We search 11 crystals of space group Imm2 for one whose volume per atom equals 18.722 Å³ within 0.500 Å³. Each candidate in turn gets a calculation with GFN1-xTB in tblite.

The following table shows the mean atomic mass, known in advance for every candidate.

| candidate | mean atomic mass (u) |
|---|---|
| Si3Ge2Sn | 58.04 |
| Ag2IBr | 105.64 |
| B3As2P | 35.54 |
| Al3AsP2 | 36.30 |
| B3As2N | 32.71 |
| Al4GaAs2P3 | 42.04 |
| Al5B2P7 | 26.67 |
| Si4GeSn | 50.61 |
| NbMo3Se8 | 84.38 |
| SiGe9 | 68.18 |
| GeC | 42.32 |

The choice follows a trend from earlier results for crystals of space group Imm2: those with a higher mean atomic mass mostly have a larger volume per atom.

We begin with Si4GeSn and obtain 23.853 Å³. A lower mean atomic mass should bring the value down, so we try Al5B2P7 (26.67 u) and find 18.586 Å³. This crystal is therefore the one the search looks for.